The pressure at which GaAlP2 (R3m) reaches a given minimum direct gap

For GaAlP2 (R3m), which pressure gives a minimum direct gap of 2.089 eV, within 0.010 eV? Each run is a PBEsol calculation in VASP. Runs can be made only at 0, 1.5, 3 and 6 GPa. Settings in between cannot be run.

First run: 0 GPa, giving 1.798 eV.

The first run used a setting at one end of the range. Its result was too low. Only settings on one side remain. The next run uses 1.5 GPa and gives 1.881 eV.

The last two runs define a straight line. It hits the target near 5.3 GPa. The run at 6 GPa, the nearest setting, gives 2.091 eV.

This lies within the tolerance. The search ends.